I ask at which share of Ge replaced by Bi the lattice parameter c of SiGe (Cm) reaches 9.6150 Å, within 0.0070 Å, and answer this with PBEsol calculations in the unnamed plane-wave code. For this question I was limited to 0, 4, 6.67 and 10 %.

At 4 %, the first calculation yields 9.6310 Å. Since the result is too high and one run does not indicate the direction, I add a run at 0 %, which gives 9.5958 Å. Neither 0 % nor 4 % reaches 9.6150 Å within the tolerance, although these neighbouring settings enclose it. I therefore report 4 %, whose result of 9.6310 Å is the closest. From a linear interpolation between the two results, the target would be met at about 2.2 %.